Out of 10 crystals of space group P4/mbm, I wanted one whose elastic constant C13 came to 54.3 GPa within 5.0 GPa. I ran MACE-MPA-0 calculations in MACE, one candidate after another. Earlier calculations had given the formation energy for every candidate, listed below.

```
candidate,formation energy (eV/atom)
MnCr2B2,-0.4660
La2Cu2Ag,-0.2180
Al3Ge2,0.1643
MgHfO3,-3.0080
Hf2AlNi2,-0.5801
SrHfO3,-3.5446
HfPbO3,-2.7210
Y3Ag2,-0.2384
Ga3Ge2,0.1461
Nb2MnB2,-0.6667
```

Among crystals of space group P4/mbm, earlier results showed formation energy and elastic constant C13 mostly moving in opposite directions: a higher formation energy usually meant a lower elastic constant C13. This guided the choice. First I calculated MnCr2B2. Its elastic constant C13 was 177.3 GPa. Too high, so I moved to a higher formation energy and tried Al3Ge2, whose formation energy is 0.1643 eV/atom. The result was 53.6 GPa. That matched the target of 54.3 GPa within the tolerance, which made this crystal the answer.